# Screening crystals that contain iron for a target maximum zone-centre phonon frequency without LO shift

The target is a maximum zone-centre phonon frequency without LO shift of 210 cm⁻¹, within 20 cm⁻¹. There are 13 crystals that contain iron to choose from. Each is calculated in turn with MACE-MPA-0 in MACE.

Earlier calculations report the mean nearest-neighbour distance for all candidates. The values are collected in the following table.

| candidate | structure | mean nearest-neighbour distance (Å) |
|---|---|---|
| Fe9Ni2Pt | P4/mmm | 2.4997 |
| FeNi2Rh | F-43m | 2.5202 |
| Ca2FeMoBi4 | P-4m2 | 3.0252 |
| YFeO3 | R-3c | 2.0651 |
| V3FeSi4 | R3 | 2.3855 |
| LaFeSi | P4/nmm | 2.5540 |
| Fe2PtSn | F-43m | 2.7014 |
| Fe2CoGe | F-43m | 2.4870 |
| FePd3 | Cu3Au type | 2.7562 |
| Fe4Ni | R-3m | 2.4703 |
| SrHfFe2O6 | R3 | 2.0508 |
| CaNbFePbO6 | F-43m | 2.1711 |
| GaInFe2O6 | P-3m1 | 2.0244 |

Among crystals that contain iron, a larger mean nearest-neighbour distance mostly goes with a lower maximum zone-centre phonon frequency without LO shift. This follows from earlier results and guides the search.

We start with V3FeSi4, which gives 423 cm⁻¹. The result is above the target. The next choice is Fe2PtSn, with a larger mean nearest-neighbour distance of 2.7014 Å. It gives 182 cm⁻¹. This is under the target. Next is FeNi2Rh, with a smaller mean nearest-neighbour distance of 2.5202 Å. The result is 201 cm⁻¹. The result is close enough to the target of 210 cm⁻¹. This crystal is the answer, found after three runs.